**The pressure required for a chosen volume per atom in V6As5P (P-62m)**

At which pressure does the volume per atom of V6As5P (P-62m) come to 14.426 Å³, to within 0.030 Å³? We answer this question with SevenNet-0 calculations in SevenNet 0.13.0. The search is restricted to the settings at which runs can be performed, namely 0, 1.5, 3 and 6 GPa.

We begin at 1.5 GPa, which yields 14.842 Å³. We know from physics that pressure lowers the volume per atom. With the present value too high, the appropriate next setting is 6 GPa, and the calculation there gives 14.420 Å³. The result is within the tolerance, so the target of 14.426 Å³ is met and no further runs are needed.